Among 13 crystals that contain selenium, I look for a minimum direct gap of 1.87 eV within 0.10 eV. Each candidate is calculated in turn with r2SCAN in the unnamed code.

From earlier calculations, I have the following values of formation energy for the candidates.

\begin{tabular}{lr}
\hline
candidate & formation energy (eV/atom) \\
\hline
Mg4Te3Se (P-4m2) & -1.1483 \\
AlCuSeS (I2\_12\_12\_1) & -0.8645 \\
MgCdHgSe3 (P3m1) & -0.8201 \\
MgSn2Pb2Se5 (Imm2) & -0.6909 \\
Pb7SeS6 (C2/m) & -0.6882 \\
TaNbSe5 (P1) & -0.6069 \\
AlGaCdSe4 (I-4) & -0.8625 \\
AgSbSe (Pnma) & -0.1298 \\
ZnCu2SiSeS3 (Cm) & -0.6368 \\
SrAgBiSe3 (P2\_1/m) & -0.9814 \\
AlGaIn2Se6 (Cm) & -0.7013 \\
K3NaSe2O8 (P-3m1) & -1.5398 \\
Cd2TeSe (I-42d) & -0.6578 \\
\hline
\end{tabular}

Among crystals that contain selenium, a higher formation energy has mostly gone with a smaller minimum direct gap in earlier results, and I rely on this to choose among the candidates.

1. A first calculation for Mg4Te3Se yields 2.80 eV.
2. The result exceeds the target. I therefore choose AlCuSeS, whose formation energy is higher at −0.8645 eV/atom, and obtain 1.82 eV.

I therefore take this crystal as the one I was looking for, since its result meets the target within the tolerance. In total I made two runs.